Finding the biaxial strain in the (010) plane at which PdPt3Si4 (Pm) reaches a target mean nearest-neighbour distance

For PdPt3Si4 (Pm), we look for the biaxial strain in the (010) plane that brings the mean nearest-neighbour distance to 2.4193 Å, allowing a deviation of 0.0009 Å, and we do so by running PET-OMAD-S calculations in UPET. The calculations, however, can be carried out only at 0, +0.75, +1.5 and +2.25 %, so any answer has to come from among these settings.

Our first run is made at +0.75 % and returns 2.4246 Å. So far the result is too high. Physics tells us that stretching a crystal usually moves its atoms apart, and following that hint we move to 0 %, where the value comes out at 2.4192 Å. That falls within the tolerance, so no further runs are needed, and the search is complete after two runs. To reach exactly 2.4193 Å, interpolation between the runs indicates a setting of about +0.014 %.